Matching a target minimum direct gap within crystals that contain arsenic

The study searches 14 crystals that contain arsenic for one with a minimum direct gap of 1.50 eV, within 0.06 eV. We compute the minimum direct gap for one candidate after another, using r2SCAN in GPAW. Before these calculations, we relax the crystal structures with PBE.

For every candidate, we know the mean atomic mass in advance, as the table shows.

```
candidate,mean atomic mass (u)
TaAsO4 (Cmmm),53.3
Al2GaSb2As (P3m1),73.7
Al8Sb3As3P2 (P3m1),54.2
Al2GaAsP2 (Cm),43.4
GaCuAsF (I2_12_12_1),56.8
Al4SbAsP2 (Pmm2),45.8
K2SnAs2S6 (P-3),49.0
AlGa2AsP2 (Imm2),50.5
Al4AsP3 (Cm),34.5
AlGaInAs3 (P3m1),72.7
PbAs2O6 (P-31m),50.3
AlInAsP (Pmm2),61.9
Al3Ga2As3P2 (Imm2),50.7
Tl2SnAs2S6 (P-3),79.1
```

Earlier results for crystals that contain arsenic show that those with a higher mean atomic mass mostly have a smaller minimum direct gap. This guides the choice of candidates.

The search starts with K2SnAs2S6 and yields 1.60 eV.

Too high. The next candidate, Al3Ga2As3P2, has a higher mean atomic mass (50.7 u) and yields 1.71 eV.

Against expectation from the mean atomic mass, the value for Al3Ga2As3P2 lies further from the target. We carry on with the search. Since the value lies above the target, we choose a higher mean atomic mass and calculate Al8Sb3As3P2 (54.2 u), which gives 0.51 eV.

Since the value lies below the target, we choose a lower mean atomic mass and calculate TaAsO4 (53.3 u), which gives 1.47 eV.

That matches the target of 1.50 eV, and the search stops after four runs.